The aim of this numerical experiment is to find, among 11 mercury-doped crystals, one whose substitution energy is 1.280 eV within 0.200 eV. The substitution energy is calculated with PBE in VASP 6.6.1, one candidate at a time.

The following table lists the distance to the site's neighbours of each candidate, as known from earlier calculations.

\begin{tabular}{lrrr}
\hline
candidate & crystal structure & defect & mean distance to neighbours (Å) \\
\hline
AlIn5P6 & Pm & Hg-doped, cell of 24 atoms & 2.56 \\
Al2GaInP4 & Pm & Hg-doped, cell of 32 atoms & 2.53 \\
GaInCu2Se4 & I-4 & Hg-doped, cell of 32 atoms & 2.68 \\
ZnO & zinc blende & Hg-doped, cell of 32 atoms & 2.27 \\
AlGaCdS4 & P2 & Hg-doped, cell of 28 atoms & 2.59 \\
Ti2GaCuO6 & R3 & Hg-doped, cell of 40 atoms & 2.34 \\
LaIn5Ir & P4/mmm & Hg-doped, cell of 28 atoms & 3.35 \\
Na3BN2 & P2\_1/c & Hg-doped, cell of 24 atoms & 2.00 \\
Al2PN & P3m1 & Hg-doped, cell of 36 atoms & 2.48 \\
ScAlIn2N4 & P-42m & Hg-doped, cell of 32 atoms & 2.33 \\
GaAlN2 & C222 & Hg-doped, −0.5\% biaxial strain in the (110) plane, cell of 32 atoms & 2.23 \\
\hline
\end{tabular}

Since earlier results for mercury-doped crystals show a lower substitution energy mostly accompanying a larger distance to the site's neighbours, this relation serves as a guide in the search.

1. We begin with Hg-doped LaIn5Ir, and the calculation gives 0.060 eV.
2. This is too low, so the next candidate should have a smaller distance to the site's neighbours. We choose Hg-doped GaInCu2Se4, whose distance to the site's neighbours is 2.68 Å, and obtain 1.231 eV.

Since the value falls inside the tolerance, the search ends here with this crystal as the one sought.